**Finding a target lattice parameter a among crystals with the half-Heusler structure**

The question here is which of 16 crystals with the half-Heusler structure reaches a lattice parameter a of 5.99 Å, within 0.05 Å. Candidates are calculated one after the other with SevenNet-l3i5, using SevenNet. Below, the candidates are listed with their mean atomic mass, which did not need to be calculated for the search.

```
candidate,mean atomic mass (u)
PbHF,75.74
ScNiBi,104.21
TiPtGe,105.19
YPdBi,134.77
TiNiSi,44.88
VFeSb,76.18
YbNiSb,117.83
RuSiGe,67.26
MnCoS,48.64
MnAgSi,63.63
PtSiPb,143.46
MnCoSe,64.28
MnCoTe,80.49
CoWSi,90.29
DyPdBi,159.30
VRuSi,60.03
```

Among crystals with the half-Heusler structure, earlier results suggest that a higher mean atomic mass mostly goes with a larger lattice parameter a. The search uses this to choose the next candidate. The search starts with MnCoSe, whose lattice parameter a turns out to be 5.63 Å. The last result is too low, so a crystal with a higher mean atomic mass is next: CoWSi, whose mean atomic mass is 90.29 u. It gives 5.56 Å. The result for CoWSi moved away from the target, against the rule of thumb. So the mean atomic mass is not all that counts, and the search continues. To bring the result up, the search picks a crystal with a higher mean atomic mass: YPdBi (134.77 u). It gives 6.74 Å. Drawing a straight line through the last two points gives a mean atomic mass of roughly 106.50 u for the target, and the nearest remaining candidate, TiPtGe (105.19 u), yields 5.99 Å. With this result the search is complete. It took four runs in total.